**Matching a wanted ionisation energy within films that contain gallium**

Out of 9 films that contain gallium, we want the one with an ionisation energy of 7.2 eV, within 0.1 eV. Candidates are calculated in turn with HSE06@PBE, using GPAW. Before these calculations, the structures had been relaxed with PBEsol.

Earlier calculations give the band gap of each candidate. The table below lists them.

| candidate | crystal structure | film | band gap (eV) |
|---|---|---|---|
| GaAlAs2(11-20) | R3m | 10.0 Å | 1.353 |
| Al2GaInO6(10-10) | P-3m1 | 11.0 Å | 3.278 |
| Al4GaAs5(100) | Imm2 | 6.0 Å | 0.824 |
| GaInO3(0001) | R-3 | 9.4 Å | 3.481 |
| Ga2SeS(100) | Pmn2_1 | 3.7 Å | 1.806 |
| GaP(110) | zinc blende | 21.1 Å | 1.707 |
| Al2GaAs3(11-20) | P3m1 | 10.0 Å | 1.364 |
| Al3Ga2As3P2(010) | Cm | 4.0 Å | 2.618 |
| AlGa4InAs2P4(010) | Cm | 5.9 Å | 0.713 |

We can use what is known for films that contain gallium. In earlier results, those with a larger band gap mostly had a higher ionisation energy, so that is how we pick. First up is Al3Ga2As3P2(010), which gives 6.0 eV. Below the target, so a larger band gap is next: GaInO3(0001) with 3.481 eV. Result: 7.7 eV. Drawing a line through the last two points, the target sits near a band gap of 3.227 eV. Al2GaInO6(10-10) comes closest with 3.278 eV and gives 7.2 eV. The search stops with this crystal, since it is the one we were looking for.